# Finding the strain along [1-100] under uniaxial stress at which W3Mo5N8 (P-3m1) attains a chosen density

Using PET-OMat-S in UPET 0.3.1, I searched for the strain along [1-100] under uniaxial stress at which the calculated density of W3Mo5N8 (P-3m1) equals 11.832 g/cm³ to within 0.008 g/cm³. Calculations can be carried out only at the following settings: -3, -2, -1 and 0 %.

My first run used 0 % and gave a value of 11.660 g/cm³. The value obtained so far was too low. Since stretching a crystal usually lowers its density, I chose -1 % as the next setting, which gave 11.717 g/cm³. A linear estimate from the last two runs places the target near -3.0 %. I therefore ran at -3 %, the closest setting available, and obtained 11.827 g/cm³. The result agrees with the target within the tolerance, and the search was complete after three runs.